Finding the biaxial strain in the (001) plane at which Sc2TaNbO8 (I-4) reaches a given band gap

We want to find the biaxial strain in the (001) plane that brings the band gap of Sc2TaNbO8 (I-4) to 5.791 eV, with a tolerance of 0.005 eV, using PBE0 calculations in the unnamed plane-wave code. We start from structures that had already been relaxed with r2SCAN. The setting cannot be varied freely here, because results can be obtained at -3, -2, -1 and 0 % and at no other values.

At 0 %, the starting point, the result is 5.758 eV. With the first setting taken from one end of the range, the value it gives is too low, and so the search can only continue in one direction. Moving on to -2 %, we obtain 5.823 eV.

If the last two results are joined by a straight line, the target falls at about -1.0 %. We calculate at -1 %, the available setting nearest to it, and get 5.791 eV. This is within the tolerance of the target, so the search ends here.